The mean nearest-neighbour distance of 12 crystals that contain tantalum is calculated one candidate after another with PBEsol in VASP 6.6.1, until one is within 0.030 Å of 2.236 Å. The following table gives the known mean atomic mass of every candidate.

```
candidate       structure  mean atomic mass (u)
RbScTa2O6           I-42m                    59
TaNb2B6              R-3m                    48
TaNbV2O8             Pmm2                    42
Li2Ta3NbAg2O12         R3                    53
TaVWN3               Amm2                    76
Ta4NiPt              I422                   163
TaRu9W2             P-3m1                   122
HfTa3N4              R-3m                    97
Ta2NbN3               P-6                    83
ScTaSi2O8           I-4m2                    34
Ta2Si3Ge             Amm2                    86
SrLi2Ta2O7         I4/mmm                    48
```

Among crystals that contain tantalum, a higher mean atomic mass has mostly gone together with a larger mean nearest-neighbour distance in earlier results, and the choice was made accordingly. Starting with SrLi2Ta2O7, the calculated mean nearest-neighbour distance is 2.033 Å. Too low a value calls for a higher mean atomic mass. The next candidate, TaVWN3 with 76 u, gives 2.138 Å. A straight line through the last two results puts the target at a mean atomic mass of about 102 u. Of the crystals left, HfTa3N4 comes nearest, at 97 u, and gives 2.195 Å. A straight line through the last two results puts the target at a mean atomic mass of about 112 u. Of the candidates left, TaRu9W2 comes nearest, with 122 u, and it gives 2.689 Å. Based on the results and the rule used to guide the search, the crystal sought should have a mean atomic mass between 97 u and 122 u. None of the remaining candidates falls within these limits, so the search was stopped. The nearest value came from HfTa3N4 (2.195 Å).